**Tuning the mean nearest-neighbour distance of Ta6O13 (C2/m) through the biaxial strain in the (001) plane**

We ask at which biaxial strain in the (001) plane the mean nearest-neighbour distance of Ta6O13 (C2/m) reaches 1.9464 Å within 0.0010 Å, and answer this with PBE calculations in VASP 6.6.1. We compute this quantity only at 0, +0.8, +1.6 and +2.4 %.

We start at 0 % and obtain 1.9385 Å.

With the current value too low, we turn to +1.6 %, because stretching a crystal usually moves its atoms apart. This run yields 1.9552 Å.

The straight line through the two most recent points crosses the target at roughly +0.76 %. Running at +0.8 %, as close as the settings allow, gives 1.9467 Å.

This result lies within the tolerance, and the search ends.

The table below lists all runs described above in the order in which we performed them.

| strain (%) | mean nearest-neighbour distance (Å) |
|---|---|
| 0 | 1.9385 |
| 1.6 | 1.9552 |
| 0.8 | 1.9467 |